GaN (wurtzite), density. Want 5.506 g/cm³, within 0.100 g/cm³. Will scan share of N replaced by P. PET-OMAD-S calculations in UPET. We can compute at 0, 25, 50, 75 and 100 % and at no other settings.

First calculation at 0 % gives 6.109 g/cm³.
The value from the first run was too high. That run was already at an end of the available settings. So the search moves to the one side left. Next is 50 %, with 4.942 g/cm³.
A line through the last two points hits the target near 26 %. Closest option is 25 %. Got 5.523 g/cm³.
This is within the tolerance of the target. The search ends.